Candidates come from a set of 16 crystals that contain selenium, and PBE calculations in VASP give the volume per atom of each in turn until one reaches 22.83 Å³, within 0.50 Å³. The following table gives the mean atomic mass of the candidates, known before the search.

| candidate | structure | mean atomic mass (u) |
|---|---|---|
| AlGaAg2Se4 | I-4 | 79 |
| Zn2Hg2Te3Se | Pmm2 | 124 |
| ZnCdPb3Se5 | Cm | 119 |
| Ho2MnSe4 | I-42d | 100 |
| InAgSeO | P3m1 | 79 |
| Ca2GaCuSe4 | I-42m | 66 |
| ScNbSe3 | R-3 | 75 |
| ScSe | rock salt | 62 |
| YHSe | P-6m2 | 56 |
| Ir3Te5Se | Cm | 144 |
| Zn2Cd2Se3S | Fmm2 | 78 |
| MgCd2Te2Se | P3m1 | 97 |
| KNbCu2Se4 | Ama2 | 72 |
| Zn3CdSeS3 | Amm2 | 60 |
| SrRuSe3 | cubic perovskite | 85 |
| TaSbSe5 | Cmcm | 100 |

The choice follows a trend in earlier results for crystals that contain selenium: where the mean atomic mass is higher, the volume per atom is mostly larger as well. A calculation on SrRuSe3 opens the search and returns 24.69 Å³. To bring the result down toward the target, we choose a lower mean atomic mass: Zn2Cd2Se3S with 78 u, giving 25.62 Å³. The result for Zn2Cd2Se3S moves away from the target, against the rule of thumb, so the mean atomic mass does not decide the outcome alone. The search continues. To bring the result down toward the target, we choose a lower mean atomic mass: Ca2GaCuSe4 with 66 u, giving 28.77 Å³. With Ca2GaCuSe4, the result moves the wrong way despite the rule of thumb. Other factors besides the mean atomic mass matter, and the search goes on. Since the value is too high, the next choice is Zn3CdSeS3, with a lower mean atomic mass of 60 u. The calculation returns 22.44 Å³. With this result, the crystal matches the target, and the search finishes.